Out of 10 crystals of two elements, one with a density of 5.497 g/cm³ is wanted, within 0.300 g/cm³. The density of each candidate is calculated separately, with r2SCAN+rVV10 in VASP.

For each candidate, the mean atomic mass is already known and is given in the following table.

| candidate | structure | mean atomic mass (u) |
|---|---|---|
| WO2 | P6_3/mmc | 72 |
| GaNi3 | Cu3Au type | 61 |
| CaPt2 | cubic Laves | 143 |
| TiO2 | P2_1/c | 27 |
| CaF2 | fluorite | 26 |
| Ge3C | P-3m1 | 57 |
| MoP | WC type | 63 |
| NiSe | P4/nmm | 69 |
| SnSe2 | I4/mcm | 92 |
| CrCl3 | R-3 | 40 |

Among crystals of two elements, a higher mean atomic mass has mostly gone together with a higher density in earlier results, and the search uses this to choose the next candidate. The search begins with NiSe. Its density is 6.490 g/cm³. Since the value is too high, the next choice is Ge3C, with a lower mean atomic mass of 57 u. The result is 5.455 g/cm³. That value is close enough to 5.497 g/cm³, so this crystal is the one sought, found after two runs.